### Picking a crystal from crystals that contain platinum by its formation energy

Among 10 crystals that contain platinum, the search looks for one whose formation energy comes to -0.61 eV/atom, give or take 0.04 eV/atom, calculating candidates one by one with PBEsol in the unnamed code.

Earlier calculations already provide the volume per atom of each candidate, listed in the table below.

```
candidate	structure	volume per atom (Å³)
MnFeNiPt	R3m	12.697
Fe2Co3Ni2Pt	Pmmm	11.257
CoPtIrRuSi8	Pmm2	14.505
Cs2PtCl5F	I4mm	28.561
PtSi	zinc blende	19.371
YPt6B2	P6/mmm	16.078
NiCu2Pt	P4/mmm	12.080
LaYGa4Pt4	P4mm	18.464
AlGa7Pt4	P-43m	17.227
Fe3Ni5PdPt3	Pmmm	12.320
```

Earlier results for crystals that contain platinum offer a useful guide: among them, a larger volume per atom mostly goes with a lower formation energy. That pattern shapes the choice of which candidate to try.

For Fe3Ni5PdPt3, the first crystal tried, the result is -0.10 eV/atom.

Since the value is above the target, the search moves to a crystal with a larger volume per atom, namely AlGa7Pt4 (17.227 Å³), which gives -0.62 eV/atom.

With that, the target of -0.61 eV/atom is met within the tolerance, and the search has found its crystal after two runs.